# Which pressure brings Bi2SbS3 (P-3m1) to the target density?

The aim is to find the pressure at which Bi2SbS3 (P-3m1) reaches a density of 7.886 g/cm³, to within 0.010 g/cm³. We use LDA calculations, run in GPAW. The workflow supports runs at 0, 0.5, 1, 1.5 and 2 GPa and at no other settings.

The starting point is 0 GPa, with a result of 7.708 g/cm³.

With the value too low at this point, the physics helps: pressure raises the density. Following that, the next setting is 0.5 GPa, which gave 7.767 g/cm³.

A straight line through the last two runs reaches the target at about 1.51 GPa. The nearest available setting is 1.5 GPa, which gives 7.882 g/cm³.

That is within the tolerance, so the search stops here.